This section determines the thickness of a film with (110) faces that brings the minimum direct gap of Li4HN (I4_1/a) to 2.17 eV, to within 0.03 eV, using r2SCAN as implemented in the unnamed plane-wave code. Calculations are available only at the settings 3.4, 5.1, 6.8 and 8.5 Å.

The search begins at 8.5 Å, where the result is 2.25 eV.

First run: extreme setting, value too high. Only the settings on one side remain, so 6.8 Å comes next. Result: 2.18 eV.

This is close enough to the target of 2.17 eV, and the search stops.